The question here is at which pressure the lattice parameter a of MgO (P6_3/mmc) reaches 3.4180 Å, within 0.0060 Å. I answer it with calculations using PBEsol in the unnamed plane-wave code. For reference, the settings that can be run are 0, 4, 8, 12 and 16 GPa. Values in between cannot be computed directly.

First run: at 0 GPa, the value is 3.4940 Å. The value so far is too high. Since pressure usually shortens the lattice parameters, the next run moves to 8 GPa, which gives 3.4278 Å. The last step went the right way but not far enough, so the next run is at 12 GPa. It gives 3.4000 Å. No setting reaches the target of 3.4180 Å within the tolerance. The neighbouring settings 8 GPa and 12 GPa give results on either side of it, but neither is close enough. The closest is 8 GPa, with 3.4278 Å. A straight line between the two results reaches the target at about 9.4 GPa.